For YSc3B2N6 (Cm), which biaxial strain in the (100) plane gives a volume per atom of 14.06 Å³, within 0.03 Å³? Each run is a PET-OMAD-S calculation in UPET 0.3.1. Runs can be made only at -3, -2, -1 and 0 %. Settings in between cannot be run.

The search begins at 0 %, with a result of 14.45 Å³.
Because stretching a crystal usually gives it more volume and the current value is too high, the next setting to try is −2 %. This yields 14.07 Å³.
The result is close enough to the target 14.06 Å³. No further run is needed.